We search for the biaxial strain in the (001) plane at which the volume per atom of Al2TlAsC (P4mm) reaches 20.38 Å³ within 0.03 Å³, computing each run with PBEsol in Quantum ESPRESSO 7.5. The setup permits runs at 0, +1, +2 and +3 %. No intermediate or further settings enter the calculation.

Starting at +2 %, we find 20.53 Å³.

The current value is too high. Since stretching a crystal usually gives it more volume, the search moves to +1 %, which gives 20.36 Å³. The result meets the target of 20.38 Å³ within the tolerance, so the search stops here.